Target: a volume per atom of 13.68 Å³ for Nb4InC3 (P6_3/mmc), within 0.01 Å³. The setting varied is strain along [0001] under uniaxial stress, and each run uses SevenNet-l3i5 in SevenNet 0.13.0. Only the following settings can be calculated: -1.6, -0.8, 0, +0.8 and +1.6 %.

A first run at +0.8 % yields 13.63 Å³.

Because stretching a crystal usually gives it more volume, a value that is too low points towards +1.6 %. That setting yields 13.68 Å³.

That is close enough to 13.68 Å³, and the search finishes here.